### Selecting from crystals that contain gallium by minimum direct gap

This search looks for a crystal with a minimum direct gap of 1.368 eV, within 0.080 eV, among 13 crystals that contain gallium. The minimum direct gap is calculated with PBE0@PBE in GPAW, one candidate at a time. The calculations start from structures that had already been relaxed with PBE.

Each candidate's mean atomic mass is available before the search starts. The values are as follows.

| candidate | mean atomic mass (u) |
|---|---|
| Al2Ga3InN6 (P3m1) | 38 |
| Al2GaAsP2 (P3m1) | 43 |
| GaAlP2 (P-4m2) | 40 |
| Ga2B3P2N3 (Cm) | 28 |
| AlGa2SbAs2 (Imm2) | 73 |
| Ga8As3P5 (Pm) | 59 |
| AlGa3AsP3 (Amm2) | 50 |
| YGaN2 (P3m1) | 47 |
| GaInP2 (R3m) | 62 |
| CaLiGaF6 (P-31c) | 26 |
| Ga2TeS2 (I4_1md) | 66 |
| GaIn3O6 (R3) | 51 |
| AlGa4As5 (I-4) | 68 |

In earlier results for crystals that contain gallium, the mean atomic mass and the minimum direct gap mostly move in opposite directions. Candidates with a higher mean atomic mass are therefore expected to have a smaller minimum direct gap. This guides the choice.

1. Candidate one is Al2Ga3InN6. It yields 2.840 eV.
2. Since the value is too high, the next crystal needs a higher mean atomic mass. AlGa3AsP3 has a mean atomic mass of 50 u. Its calculated value is 2.734 eV.
3. The value exceeds the target. A crystal with a higher mean atomic mass is chosen next: GaInP2, at 62 u. It gives 1.849 eV.
4. A linear estimate from the last two results points to a mean atomic mass of about 69 u. The closest remaining candidate is AlGa4As5, with 68 u. Its result is 1.741 eV.
5. The target is lower than this result. The next choice is AlGa2SbAs2, whose mean atomic mass is higher, at 73 u. It gives 1.371 eV.

The sought crystal has been found. No further candidates are checked.